### Strain along [11-20] under uniaxial stress required for a specified transverse strain in TiVN2 (R-3m)

At which strain along [11-20] under uniaxial stress does the transverse strain of TiVN2 (R-3m) come to -0.34 %, within 0.07 %? Calculations with PET-OMAD-S in UPET 0.3.1 answer this. The accessible settings are limited to -2.4, -1.2, +1.2 and +2.4 %.

Run 1 at -2.4 %: 0.71 %. A crystal that is stretched in one direction usually shrinks across it. With the value too high, this points to +1.2 % as the next setting. Result: -0.35 %. This is within tolerance of the target, and the search ends.